Our question concerns WMoS4 (P-6m2): for which strain along [11-20] under uniaxial stress is its band gap equal to 0.89 eV, within a tolerance of 0.01 eV? We answer it by calculation, using GPAW with PBE. The geometry of each crystal was fixed in advance by a relaxation with rev-vdW-DF2. The calculations can be carried out only at the following settings: 0, +1, +2 and +3 %.

Our starting point is +3 %, which gives 0.75 eV.

With the first run at an end of the range and its result too low, the remaining candidates lie on one side. +2 % is run next and gives 0.82 eV.

The last two runs define a straight line, which crosses the target at approximately +1.0 %. At the nearest available setting, +1 %, we obtain 0.89 eV.

This is within the tolerance of the target, so the search ends here after three runs.